Using PBEsol in Quantum ESPRESSO 7.5, we calculate the formation energy of 13 crystals that contain aluminium one at a time until one reaches −0.82 eV/atom, within 0.07 eV/atom. Each candidate has already had its mean nearest-neighbour distance calculated, and these earlier results are summarised below.

| candidate | structure | mean nearest-neighbour distance (Å) |
|---|---|---|
| AlAgO2 | P6_3/mmc | 1.964 |
| Ti6AlBSb | P-6 | 2.526 |
| Al2Ga2SbP3 | Pm | 2.396 |
| TiAl3 | Cu3Au type | 2.790 |
| YAl3Ga3InN8 | Pm | 1.942 |
| Al2InSb2As | I-4m2 | 2.610 |
| Sc2AlN3 | P-3m1 | 2.153 |
| Al2In2SbAs3 | Pm | 2.536 |
| MgAl2 | CdI2 type | 2.870 |
| YAl2InN4 | Pmmm | 2.220 |
| LiZrAlPd | F-43m | 2.727 |
| Sc3Al3Ga2N8 | Pm | 1.935 |
| TaAl6W | P4/mmm | 2.746 |

For crystals that contain aluminium, earlier results indicate that the mean nearest-neighbour distance and the formation energy mostly rise together, with a larger mean nearest-neighbour distance going with a higher formation energy. We let this guide the search.

1. For the first candidate, Al2In2SbAs3, the calculation gives −0.22 eV/atom.
2. The result is too high, so we pick Sc2AlN3, which has a smaller mean nearest-neighbour distance of 2.153 Å. Its calculation gives −1.80 eV/atom.
3. A linear estimate based on the last two results gives a mean nearest-neighbour distance of about 2.391 Å, and Al2Ga2SbP3, with 2.396 Å, is closest among the remaining candidates. Its result is −0.37 eV/atom.
4. The linear estimate from the last two results is a mean nearest-neighbour distance of roughly 2.320 Å. Among those left, YAl2InN4, at 2.220 Å, is nearest, and its calculation gives −0.77 eV/atom.

This is the crystal we were looking for, so the search ends here after four runs.